# Screening of crystals that contain sodium for elastic constant C12

Which of 8 crystals that contain sodium has an elastic constant C12 of 12 GPa, within 3 GPa? The elastic constant C12 is calculated for one candidate at a time with optB88-vdW in SIESTA.

For each candidate, the mean nearest-neighbour distance from earlier calculations is as follows.

```
candidate,mean nearest-neighbour distance (Å)
NaCu2 (cubic Laves),2.6895
Na2Zn (I4/mcm),2.9497
NaNbSe2 (P6_3/mmc),2.7293
Na2O (Pn-3m),2.1771
NaNbO2 (P6_3/mmc),2.2072
NaBi (P4/mmm),3.4446
NaPt2 (cubic Laves),2.8338
NaBr (rock salt),2.9885
```

The choice is guided by earlier results for crystals that contain sodium, in which the elastic constant C12 is mostly lower where the mean nearest-neighbour distance is larger.

The first candidate, Na2Zn, gives an elastic constant C12 of 17 GPa. To lower the result, NaBr, with a larger mean nearest-neighbour distance of 2.9885 Å, is calculated next: 10 GPa. This meets the target of 12 GPa within the tolerance, so the crystal is the one looked for.